We determine the strain along [0001] under uniaxial stress at which the uniaxial stress of LaYO3 (P3m1) reaches -1.827 GPa within 0.200 GPa, using MACE-MPA-0 calculations in MACE 0.3.16. Within this study, simulations are restricted to -2, -1, +1 and +2 %.

A first calculation at -1 % returns -0.966 GPa.

Because more stretching needs more tensile stress, a result that is too high points to -2 % as the next setting. This run gives -1.909 GPa. This lies within the tolerance of the target, so the search ends after two runs.